**Determination of the biaxial strain in the (010) plane that gives Sc2InBN4 (Cm) the required density**

The aim is to find the biaxial strain in the (010) plane at which the density of Sc2InBN4 (Cm) reaches 4.612 g/cm³, within 0.005 g/cm³. This is determined by calculations with PBEsol in the unnamed plane-wave code. The set of admissible settings is restricted to -1.5, -0.75, 0, +0.75 and +1.5 %.

The search begins at 0 %, where the result is 4.570 g/cm³. With the value too low, the relation that stretching a crystal usually lowers its density determines the side on which to continue. The run at -0.75 % returns 4.592 g/cm³. A straight line through the last two runs reaches the target at about -1.43 %. The nearest available setting is -1.5 %, which gives 4.610 g/cm³. The deviation from 4.612 g/cm³ is within the tolerance. The search is therefore complete after three runs.